### Finding a target Young's modulus among crystals of space group P-6m2

The task is to find, among 8 crystals of space group P-6m2, one whose Young's modulus is 176.7 GPa within 10.0 GPa. The Young's modulus comes from MACE-MPA-0 calculations in MACE 0.3.16, run for one candidate at a time.

Earlier calculations already provide the volume per atom of all candidates:

| candidate | volume per atom (Å³) |
|---|---|
| Zr2HfTaN4 | 11.63 |
| Ta2P3 | 16.50 |
| VMoP2 | 13.84 |
| La2Se2S | 34.85 |
| CuRu5 | 13.69 |
| Y2Be3As4 | 22.03 |
| Y2Te2S | 34.84 |
| LaGaGe | 23.45 |

Among crystals of space group P-6m2, a larger volume per atom has mostly gone with a lower Young's modulus in earlier results, so the next candidate is chosen accordingly. First up is Y2Be3As4. Its Young's modulus comes out at 83.8 GPa. That is too low, so the next pick has a smaller volume per atom: Ta2P3, with 16.50 Å³. It gives 177.3 GPa. That result is within the tolerance of the target, so this is the crystal the search was after.